Among 14 crystals that contain lithium, one with an effective hole mass of 2.00 mₑ, within 0.07 mₑ, was sought by calculating candidates in sequence with GPAW and LDA.

The band gap of each candidate is known from earlier calculations and is listed in the following table.

\begin{tabular}{lrr}
\hline
candidate & structure & band gap (eV) \\
\hline
Li2HF & C2/m & 4.786 \\
LiBeAs & P4/nmm & 0.928 \\
Li2Bi2Se3S & Imm2 & 0.388 \\
Rb2LiBiCl6 & P4/mmm & 1.296 \\
LiScBr4 & Cmmm & 1.923 \\
LiInBr4 & Cmmm & 1.452 \\
Li2AlGaTe4 & I-4 & 1.629 \\
Li2MoGeO6 & R-3 & 2.476 \\
Li2PtH4 & I4/mmm & 1.507 \\
LiI & rock salt & 4.285 \\
LiGaBr4 & Cmmm & 1.010 \\
LiAlTe2 & I-42d & 2.177 \\
Li2SO3 & Cc & 4.750 \\
Li2GaInTe4 & I-4 & 1.654 \\
\hline
\end{tabular}

Earlier results show a tendency among crystals that contain lithium: a larger band gap mostly goes with a larger effective hole mass. This served as a guide for the choice.

I began with Rb2LiBiCl6, which gave 0.19 mₑ. This is too low, so I turned to a crystal with a larger band gap: Li2SO3, whose band gap is 4.750 eV. It gave 1.96 mₑ. This crystal is the one that was sought, and the search ended after two runs.